Our task is to find, among 10 crystals of two elements, a crystal with a density of 8.58 g/cm³, within 0.30 g/cm³. Each candidate is calculated in turn with r2SCAN, using VASP 6.6.1. For each candidate the mean atomic mass is already known, as the following table shows.

| candidate | structure | mean atomic mass (u) |
|---|---|---|
| PtTe | P4_2/mmc | 161 |
| KPb3 | R-3m | 165 |
| EuB6 | Pm-3m | 31 |
| IrRu | P-3m1 | 147 |
| SrRh2 | cubic Laves | 98 |
| BaSn2 | CdI2 type | 125 |
| NiS | R3m | 45 |
| MgCd | CsCl type | 68 |
| Ti3O5 | C2/m | 28 |
| Ru3Mo2 | P3m1 | 99 |

Since earlier results for crystals of two elements mostly pair a higher mean atomic mass with a higher density, we can use the mean atomic mass to steer the search among these candidates. The first candidate is NiS, and the calculation gives a density of 5.55 g/cm³. To raise the result, a candidate with a higher mean atomic mass is selected: SrRh2 (98 u), giving 8.54 g/cm³. The result lies close enough to the target of 8.58 g/cm³, and this crystal is therefore the one sought.